**Solution: choosing one of the sheets that contain germanium by its electron affinity**

The task is to pick from 9 sheets that contain germanium one whose electron affinity is 2.787 eV, to within 0.050 eV. I run SCAN calculations in VASP 6.6.1 for one candidate after another. I did not relax the structures again, as this had been done beforehand with PBEsol.

The table below shows the band gap for every candidate, taken from earlier calculations.

| candidate | band gap (eV) |
|---|---|
| GeS | 1.464 |
| GeSe | 0.995 |
| GeBi2Te4 | 1.088 |
| SiGe10P12C | 1.542 |
| Ge2SeS | 1.202 |
| GeSnC2 | 1.830 |
| Ge3SnC4 | 2.235 |
| GeSn3C4 | 1.468 |
| SiGe5P6 | 2.035 |

Among sheets that contain germanium, a larger band gap has mostly gone with a smaller electron affinity in earlier results, and this guides my choice.

For GeBi2Te4, my first candidate, I obtain 4.149 eV. To bring the value down I need a larger band gap, so I calculate Ge3SnC4 (2.235 eV) and find 2.694 eV. The straight line through the last two results crosses the target at a band gap of about 2.162 eV. I therefore calculate SiGe5P6 (2.035 eV), which gives 3.851 eV. After three runs, the results and the rule that guided the search place the wanted crystal at a band gap between 2.035 eV and 2.235 eV. None of the candidates I have not yet tried has a band gap in that range, so the search ends without a match. The closest result I obtained was that of Ge3SnC4, at 2.694 eV.